The task is to find the share of W replaced by Au at which W (bcc) has a volume per atom of 15.705 Å³, within 0.070 Å³. The runs use PBEsol in ABINIT 10.8.3. Results can be obtained for 0, 25, 50, 75 and 100 %, and for no other settings.

At 100 %, the first run gives 17.154 Å³. At the outermost setting the value was already too high. The remaining settings therefore all lie on one side, and 75 % comes next, giving 16.663 Å³.

A straight line through the last two runs reaches the target at about 26 %. The nearest available setting is 25 %, which gives 16.108 Å³. The last step went the right way but not far enough, so the next run is at 0 %, further on. It gives 15.726 Å³. The search therefore ends here, after four runs, with a result close enough to 15.705 Å³.

Below is a summary of all runs, kept in the order in which they were performed.

<table>
<tr><th>share replaced (%)</th><th>volume per atom (Å³)</th></tr>
<tr><td>100</td><td>17.154</td></tr>
<tr><td>75</td><td>16.663</td></tr>
<tr><td>25</td><td>16.108</td></tr>
<tr><td>0</td><td>15.726</td></tr>
</table>